## Screening palladium-doped crystals that contain oxygen for a target substitution energy

The question here is which of 8 palladium-doped crystals that contain oxygen has a substitution energy of 9.541 eV, within 0.300 eV. The substitution energy is calculated for one candidate at a time with r2SCAN in VASP 6.6.1.

As a starting point, the workflow draws on earlier calculations of the distance to the site's neighbours, listed here for every candidate.

```
candidate	crystal structure	defect	mean distance to neighbours (Å)
LiNbO3	R3c	Pd-doped, cell of 40 atoms	1.99
ZnO	zinc blende	Pd-doped, cell of 32 atoms	2.15
RuO2	P4_2/mnm	Pd-doped, cell of 24 atoms	2.04
SrTiO3	cubic perovskite	Pd-doped, cell of 40 atoms	1.98
TiO2	Pbcn	Pd-doped, cell of 24 atoms	2.00
LiTaO3	R3c	Pd-doped, cell of 40 atoms	2.34
HfTiO4	Pmma	Pd-doped, cell of 24 atoms	2.01
Ta2O5	Cmmm	Pd-doped, cell of 28 atoms	1.97
```

Earlier results for palladium-doped crystals that contain oxygen indicate that a larger distance to the site's neighbours mostly goes with a lower substitution energy, and the workflow uses this to choose among the candidates.

The first candidate is Pd-doped ZnO, whose substitution energy comes out as 4.478 eV. This is too low, so the next candidate should have a smaller distance to the site's neighbours. The choice is Pd-doped Ta2O5, whose distance to the site's neighbours is 1.97 Å, and it gives 11.724 eV. Following a straight line through the previous two results, the target should lie at a distance to the site's neighbours near 2.02 Å. Of the crystals not yet calculated, Pd-doped HfTiO4 (2.01 Å) is closest, giving 9.559 eV. With this value the crystal meets the requirement, and no further candidates need to be calculated.